For WS3 (P4/ncc), the task is to find the pressure at which the band gap comes to 1.40 eV, give or take 0.07 eV. The runs were done with HSE06 in VASP 6.6.1. The structures were not relaxed with the same method. That step had been done with PBEsol beforehand. Since the calculations can only be done at 0, 1.5, 3 and 6 GPa, the question really comes down to which of these settings gets closest.

At 3 GPa, the starting point, the result is 0.88 eV.

That lies below the target, and from one run there is no way to know the right direction. So I checked 0 GPa, and it gives 1.44 eV.

That is close enough to 1.40 eV, so no further runs were needed.

By interpolation between the runs, the setting for exactly 1.40 eV is about 0.21 GPa.